# Search among crystals of space group Cm for a target band gap

The question addressed was which of 8 crystals of space group Cm would have a band gap of 1.515 eV with a tolerance of 0.060 eV. Calculations with r2SCAN+D3(BJ) in GPAW were performed on one candidate at a time. The calculations used structures that had previously been relaxed with PBE+D3(BJ). The mean atomic mass of each candidate was already known and is listed in the following table.

```
candidate     mean atomic mass (u)
Ga4Te3Se3                    89.86
Ga2In4Se3S3                  77.65
Ga5InSe4S2                   70.29
AlGaIn4Se3S3                 74.09
Ga7InSe4S4                   65.44
In2SeS                       85.17
Ga4Te3Se2S                   85.17
As2Se2S                      67.97
```

Earlier work on crystals of space group Cm had shown a general tendency for a higher mean atomic mass to accompany a smaller band gap, and the search followed this tendency.

For Ga5InSe4S2, the first candidate, the calculated band gap was 1.350 eV.

Being too low, the result led to the choice of As2Se2S, a crystal with a lower mean atomic mass of 67.97 u, which yielded 0.822 eV.

For As2Se2S, the result moved in the wrong direction, so the mean atomic mass alone did not determine the outcome. As the value fell short of the target, the next candidate was Ga7InSe4S4, whose mean atomic mass was lower at 65.44 u. The result was 1.532 eV.

This crystal matched the target of 1.515 eV, and the search ended after three runs.